**Candidates for a given effective electron mass among crystals of three elements**

Among 10 crystals of three elements, a crystal with an effective electron mass of 0.58 mₑ, within 0.01 mₑ, is sought. Candidates are calculated one after the other with PBE+D3(BJ) in CP2K. The band gap of each candidate, as known from earlier calculations, is listed in the following table.

```
candidate        band gap (eV)
AlB3As4 (P-6m2)          0.333
MgGeAs2 (I-42d)          0.625
Al4AsP3 (R3m)            1.319
Sr2NF (R-3m)             1.569
Ga2TeSe (P-3m1)          0.458
GaB4P5 (Cm)              0.436
KLi7O4 (P-43m)           4.084
KLi3I4 (Pm-3m)           3.723
GaInP2 (R3m)             0.622
Al2AsP (R3m)             1.441
```

For crystals of three elements, it is known from earlier results that a larger band gap mostly goes with a larger effective electron mass. Candidates are chosen with this in mind. A first calculation was made for Al4AsP3, giving 0.33 mₑ. To bring the result up, a candidate with a larger band gap is needed. The next calculation is for KLi7O4, with a band gap of 4.084 eV, and gives 0.58 mₑ. This crystal is therefore taken to be the one sought, and the search is concluded after two runs.